Question: at which pressure does the Fermi velocity of ReO3 (ReO3 type) reach 8.89 ×10⁵ m/s, within 0.02 ×10⁵ m/s? Calculations with AM05 in Quantum ESPRESSO answer it. The calculations can be done at 0, 5, 10 and 15 GPa and at no other setting.

The first run is at 0 GPa. It gives 8.70 ×10⁵ m/s.

A value that is too low at an end setting leaves one direction open. The search takes that direction. 5 GPa gives 8.88 ×10⁵ m/s.

This lies within the tolerance. The search ends.